The aim of this part of the work was to locate the biaxial strain in the (0001) plane for which the density of Sc2Ge2Se2S3 (P3m1) equals 3.947 g/cm³ within a tolerance of 0.005 g/cm³. The calculations were carried out with rVV10 in VASP 6.6.1. Since runs are possible only at -1, -0.5, 0, +0.5 and +1 %, the answer is restricted to these values.

At +0.5 %, the initial run gives 3.975 g/cm³.

It is known that stretching a crystal usually lowers its density. As the current result was too high, this pointed to +1 % as the next setting, and the run there gave 3.950 g/cm³.

This is close enough to the target of 3.947 g/cm³ to fall within the tolerance, which ended the search.